Out of 17 crystals of two elements, we want one whose maximum zone-centre phonon frequency without LO shift comes to 618 cm⁻¹, with a tolerance of 30 cm⁻¹. The maximum zone-centre phonon frequency without LO shift is computed with r2SCAN in the unnamed code, one candidate after another.

We start from the mean nearest-neighbour distance of each candidate, which earlier calculations provide. The table shows the values.

<table>
<tr><th>candidate</th><th>mean nearest-neighbour distance (Å)</th></tr>
<tr><td>Si11Ge (P3m1)</td><td>2.3588</td></tr>
<tr><td>TiCu3 (Cu3Au type)</td><td>2.6453</td></tr>
<tr><td>Cu3Pd (I4/mmm)</td><td>2.5851</td></tr>
<tr><td>SiC (zinc blende)</td><td>1.8863</td></tr>
<tr><td>Cd4Ni (I4/mmm)</td><td>2.6313</td></tr>
<tr><td>AgSn (P-3m1)</td><td>2.9516</td></tr>
<tr><td>Si3N4 (Fd-3m)</td><td>1.8028</td></tr>
<tr><td>SnO2 (Pbca)</td><td>2.0450</td></tr>
<tr><td>WP2 (Cmc2_1)</td><td>2.2673</td></tr>
<tr><td>Si5Sn (P3m1)</td><td>2.3882</td></tr>
<tr><td>Si7C (R3m)</td><td>2.1839</td></tr>
<tr><td>SnS2 (Pbcn)</td><td>2.5274</td></tr>
<tr><td>TiH2 (I4/mmm)</td><td>1.9079</td></tr>
<tr><td>MgTe (P4_2/mnm)</td><td>2.7816</td></tr>
<tr><td>BSb (zinc blende)</td><td>2.2727</td></tr>
<tr><td>CuS (P4_2/mmc)</td><td>2.2864</td></tr>
<tr><td>YPt3 (Cu3Au type)</td><td>2.8962</td></tr>
</table>

Within crystals of two elements, earlier results link the two properties. Crystals with a larger mean nearest-neighbour distance mostly have a lower maximum zone-centre phonon frequency without LO shift, and we pick the next candidate with this in mind.

Our first candidate, CuS, gives a maximum zone-centre phonon frequency without LO shift of 344 cm⁻¹. Too low. We pick SnO2, whose mean nearest-neighbour distance is smaller at 2.0450 Å, and obtain 766 cm⁻¹. A linear estimate from the last two results points to a mean nearest-neighbour distance of roughly 2.1297 Å. The closest candidate left is Si7C, at 2.1839 Å, which gives 738 cm⁻¹. Too high. We pick BSb, whose mean nearest-neighbour distance is larger at 2.2727 Å, and obtain 598 cm⁻¹. This crystal meets the target of 618 cm⁻¹ within the tolerance, so we stop after four runs.